The question here is which biaxial strain in its plane gives TaNbPdS6 (single layer) a density of states near the Fermi level of 0.122 states/eV per atom, to within 0.004 states/eV per atom. Calculations with PW91, run in SIESTA, are used to answer it. Within this protocol, a run can be made at each of 0, +1, +2 and +4 %, and at no setting outside this list.

A first calculation at 0 % returns 0.166 states/eV per atom.

The value obtained at the extreme setting used first is too high. This leaves only the settings on one side to be examined, beginning with +2 %, for which the calculation gives 0.121 states/eV per atom.

That is within the tolerance, and no further run is needed.

Between the runs, an interpolation places the exact value of 0.122 states/eV per atom near +1.96 %.